### Tuning the volume per atom of AlGaO3 (C2/m) by biaxial strain in the (010) plane

The task is to locate the biaxial strain in the (010) plane at which AlGaO3 (C2/m) reaches a volume per atom of 10.138 Å³, with a tolerance of 0.040 Å³. Calculations were done with PBE in VASP. Only the following settings can be checked: -1.2, 0, +1.2 and +2.4 %.

First, at 0 %: 10.203 Å³. At this stage the value is too high. Given that stretching a crystal usually gives it more volume, -1.2 % is the setting to try. It returns 10.021 Å³. No available setting meets the target. Neighbours -1.2 % and 0 % bracket 10.138 Å³, yet both miss the tolerance. Closest: 0 %, at 10.203 Å³. Linear interpolation puts the target at about -0.4 %.